## Share of Ge replaced by Pb required for a given density of states near the Fermi level of ScTaGe4 (F222)

The question is which share of Ge replaced by Pb gives ScTaGe4 (F222) a density of states near the Fermi level of 0.593 states/eV per atom, allowing 0.010 states/eV per atom. It is settled by PBE calculations in VASP. Calculations are available only at the following settings: 0, 25, 50, 75 and 100 %.

A first calculation at 25 % returns 0.424 states/eV per atom. Too low, and with only one point the trend is unknown. A run at 0 % gives 0.367 states/eV per atom. The last two runs, joined by a straight line, point to roughly 99 %. 100 % is the closest setting available and yields 0.598 states/eV per atom. The search is complete after three runs, since the result lies within the tolerance.

In the table that follows, each run is given in the order it was carried out.

| share replaced (%) | DOS within 0.4 eV of the Fermi level (states/eV per atom) |
|---|---|
| 25 | 0.424 |
| 0 | 0.367 |
| 100 | 0.598 |